# Locating a target electron affinity for AlN (wurtzite) by varying the thickness of a film with (11-20) faces

Calculations with the unnamed code, using PBE, are employed to determine the thickness of a film with (11-20) faces at which the electron affinity of AlN (wurtzite) equals 3.06 eV to within 0.02 eV. Calculations are, however, available only at 4.7, 6.3, 7.8 and 9.4 Å, so the answer must be drawn from these settings alone.

We begin at 7.8 Å, which gives 2.95 eV. To learn how the value responds, a second calculation is carried out at 4.7 Å, the first having come out too low. It yields 3.33 eV. Between 4.7 Å and 7.8 Å the target must be crossed, and so 6.3 Å is chosen next. The result is 3.06 eV. This agrees with the target of 3.06 eV to within the tolerance, and the search ends after three runs.